### Targeting a prescribed volume per atom of ZrHf2TiO8 (P2) via the strain along [001] under uniaxial stress

We determine the strain along [001] under uniaxial stress at which the volume per atom of ZrHf2TiO8 (P2) reaches 13.696 Å³ within 0.004 Å³, using PBE calculations in VASP. Calculations are available only at the following settings: -0.8, 0, +0.8 and +1.6 %.

The search starts at 0 %, giving 13.643 Å³. The result so far is too low. Given that stretching a crystal usually gives it more volume, +0.8 % is chosen next and yields 13.671 Å³. A straight line through the last two runs reaches the target at about +1.51 %. The nearest available setting, +1.6 %, gives 13.696 Å³. With this result inside the tolerance, the search concludes after three runs.